Candidates: 8 crystals of space group P4/mmm that contain oxygen. Target: a lattice parameter a of 3.960 Å, within 0.009 Å. Method SevenNet-0+D3(BJ), code SevenNet, one candidate per run. The mean atomic mass of each candidate is already known and is listed below.

```
candidate	mean atomic mass (u)
Sr2TaInO6	56.70
BaSrTi2O6	41.67
Mg2ScNbO6	28.25
SrCaTi2O6	31.94
Ba3HfSn2O9	64.79
SrTi2PbO6	48.65
BaSrHf2O6	67.79
Sc2ZrPbO6	48.43
```

Among crystals of space group P4/mmm that contain oxygen, a higher mean atomic mass mostly goes with a larger lattice parameter a, according to earlier results. The search uses this.

1. Starting with Ba3HfSn2O9 gives a lattice parameter a of 4.173 Å.
2. The result exceeds the target. Next is a crystal with a lower mean atomic mass, BaSrTi2O6 (41.67 u), which gives 3.963 Å.

This is the crystal that was looked for, after two runs.